The goal is to find, among 15 crystals of space group P31m, one with a band gap of 2.496 eV ± 0.080 eV. Each candidate is calculated with HSE06@PBE in GPAW. Structures come from an earlier relaxation with r2SCAN. The mean atomic mass is available for each candidate beforehand:

\begin{tabular}{lr}
\hline
candidate & mean atomic mass (u) \\
\hline
Zn6Te5S & 88.5 \\
Si6SnC5 & 28.9 \\
Zn6P3I2Br & 68.2 \\
Mg5ZnTe6 & 79.4 \\
Ga6SbAs5 & 76.2 \\
AlGa3In2N6 & 45.8 \\
MgZn2Cd3O6 & 49.0 \\
Al3Ga2InAs6 & 65.4 \\
Mg3Zn2CdSe3S3 & 54.1 \\
Al3Ga2InN6 & 34.9 \\
Ca3Zn2CdSe3S3 & 58.0 \\
Zn3SiGe2C3S3 & 41.8 \\
ZnCd5Te6 & 116.1 \\
Zn2CdHg3Se3S3 & 98.2 \\
Cd3Te2S & 104.1 \\
\hline
\end{tabular}

Previous results for crystals of space group P31m show mean atomic mass and band gap moving in opposite directions in most cases, with a higher mean atomic mass usually paired with a smaller band gap. This guides the selection.

Starting with Cd3Te2S, we obtain a band gap of 1.052 eV.

The result is below the target. We move to a lower mean atomic mass and try Mg3Zn2CdSe3S3 (54.1 u), which gives 2.764 eV.

A straight line through the last two results puts the target at a mean atomic mass of about 61.9 u. Of the remaining candidates, Al3Ga2InAs6 comes nearest (65.4 u) and gives 1.501 eV.

Joining the last two results by a straight line gives a mean atomic mass of about 56.5 u. Ca3Zn2CdSe3S3, with 58.0 u, is nearest among those left and yields 2.421 eV.

With this result, the sought crystal is found and the search is complete.